This search determines which of 9 crystals of space group R3m that contain bromine reaches a volume per atom of 32.55 Å³ within 0.70 Å³. The volume per atom is obtained with PBEsol in GPAW, for one candidate per run. The following table gives the mean atomic mass of every candidate, which is available in advance.

```
candidate	mean atomic mass (u)
Cs2TeI3Br3	113
RbBrO3	43
NaYBr2Cl2	57
NaAgBrCl	62
KBrO3	33
KYBr2Cl2	60
Ag2IBr	106
CsBrO3	52
Cs2SI3Br3	102
```

Selection rule, valid for crystals of space group R3m that contain bromine: a higher mean atomic mass mostly indicates a larger volume per atom, according to earlier results. Starting with RbBrO3, the calculation yields a volume per atom of 17.76 Å³. Below target. Selecting a higher mean atomic mass: Cs2SI3Br3, mean atomic mass 102 u, result 36.46 Å³. Since the value exceeds the target, the search moves to a lower mean atomic mass. NaAgBrCl, at 62 u, gives 22.71 Å³. Search terminated without result. From the results so far and the search rule, the sought crystal should have a mean atomic mass between 62 u and 102 u. None of the untried candidates falls in this interval. Closest value obtained: 36.46 Å³, for Cs2SI3Br3.